Among 11 crystals of four elements, one with a minimum direct gap of 3.719 eV is wanted. Results within 0.090 eV count as a match. The minimum direct gap comes from PBEsol calculations in the unnamed plane-wave code, done for one candidate after another. We begin with known values. The following table gives the volume per atom of each candidate from earlier calculations.

```
candidate     structure  volume per atom (Å³)
MgTa2SiO8            P2                10.130
Cs2Pb2Br3Cl3       P4mm                38.046
Sc2TaVO8            I-4                10.540
ZrHfSn2O6           R3m                14.333
SrHf2PbO6        P4/mmm                13.903
ZrSiGe2O6          Pmm2                12.141
SrCaSn2O6         Fm-3m                13.181
Y3Si5N9O           Pbcm                11.835
MgSn2Pb3Te6        C2/m                31.413
AlGa5As3P3           Cm                21.393
ScGa2BN4             Cm                10.530
```

Among crystals of four elements, a larger volume per atom mostly goes with a smaller minimum direct gap. This is known from earlier results. It helps us choose the next candidate.

For the first run, I chose Cs2Pb2Br3Cl3. Its calculated minimum direct gap is 1.497 eV. This result is too low. So the next candidate should have a smaller volume per atom. I chose ZrHfSn2O6, with a volume per atom of 14.333 Å³. It gives 2.668 eV. This is too low. The next choice is MgTa2SiO8, which has a smaller volume per atom of 10.130 Å³. Its result is 3.663 eV. The result lies within the tolerance. This crystal is the answer, found after three runs.